At which strain along [110] under uniaxial stress does MgSe (rock salt) have a static permittivity of 16.95, to within 0.05? We address this with r2SCAN calculations in the unnamed code. Calculations could be carried out at -0.75, 0, +0.75 and +1.5 % and at no other settings.

The starting point is 0 %. It gives 17.09. The target is lower than this. A second point at -0.75 % is taken to find the direction. It returns 16.83. The search ends without a match. The target of 16.95 lies between the results for -0.75 % and 0 %. Neither result is within the tolerance. The best available setting is -0.75 %, which gives 16.83. Linear interpolation places the target near -0.40 %.